A crystal is sought among 10 crystals of three elements whose band gap lies within 0.20 eV of 3.83 eV. The candidates are calculated in turn with HSE06, run in VASP 6.6.1. The structures were not relaxed with the method used here but were obtained earlier with PBEsol.

The mean atomic mass of each candidate is known beforehand. The values are:

```
candidate         structure  mean atomic mass (u)
KZnF3      cubic perovskite                    32
ZrTiO4               I4_1md                    34
Mg2SeS               P4/mmm                    40
Cs3RbO2                R-3m                    86
In3As2P               I-4m2                    88
ZrHf3O8                Pmm2                    63
ZrSiO4             I4_1/amd                    31
ScAl5N6                P3m1                    22
Ga3P2N                 P3m1                    48
NaCuSe               P4/nmm                    55
```

For crystals of three elements, earlier results suggest that a higher mean atomic mass usually comes with a smaller band gap, so the choice follows that trend.

The calculation for KZnF3, the first candidate, gives a band gap of 6.25 eV.

This is too high, so a crystal with a higher mean atomic mass is taken next: NaCuSe, with 55 u. It gives 1.26 eV.

A straight line through the last two results puts the target at a mean atomic mass of about 43 u. Of the remaining candidates, Mg2SeS comes nearest (40 u) and gives 3.09 eV.

A linear estimate places the target near a mean atomic mass of 34 u. The next candidate is ZrTiO4 (34 u), the closest of those remaining, with a result of 3.93 eV.

This matches the target of 3.83 eV within the tolerance. The crystal sought has been found.